Here I determine, with PBEsol calculations in VASP 6.6.1, the biaxial strain in the (110) plane at which HfSi2GeO8 (I-4m2) has a density of 6.012 g/cm³ within 0.008 g/cm³. The available settings are -1, 0, +1 and +2 %, and I have no runs between them.

The run at 0 % comes first and gives 5.963 g/cm³. The value so far is too low. Since stretching a crystal usually lowers its density, I moved to −1 %, which gave 6.015 g/cm³. This result is within the tolerance, which ends the search after two runs.